**Finding the pressure that gives Cs4Ge3S3 (Fmm2) a chosen lattice parameter a**

The aim is to find the pressure that gives Cs4Ge3S3 (Fmm2) a lattice parameter a of 8.8985 Å, to within 0.0060 Å. Runs with r2SCAN in GPAW settle the question. Runs are available only at the following settings: 0, 0.5, 1 and 1.5 GPa.

At 0 GPa, the starting point, the result is 8.9410 Å. The value so far is too high. Since pressure usually shortens the lattice parameters, the next setting to try is 0.5 GPa, and it gives 8.8943 Å. That is within the tolerance of the target, so the search ends after two runs in total. To hit 8.8985 Å exactly, interpolation between the runs gives a setting of about 0.455 GPa.